The task in this exercise is to find the pressure that brings the lattice parameter a of ZnTe (P6_3mc) to 4.3134 Å, to within 0.0050 Å, using HSE06 as implemented in the unnamed code. Calculations are available only at the following settings: 0, 1, 2 and 4 GPa.

The first run, at 4 GPa, gives 4.2383 Å. Physics tells us that pressure usually shortens the lattice parameters. With the current value too low, the search moves to 2 GPa, which gives 4.2860 Å. A straight line through the last two runs reaches the target at about 0.9 GPa. The nearest available setting is 1 GPa, which gives 4.3128 Å. This is within the tolerance, so the search ends.

Each run described so far appears in the following table, in order of execution.

| pressure (GPa) | a (Å) |
|---|---|
| 4 | 4.2383 |
| 2 | 4.2860 |
| 1 | 4.3128 |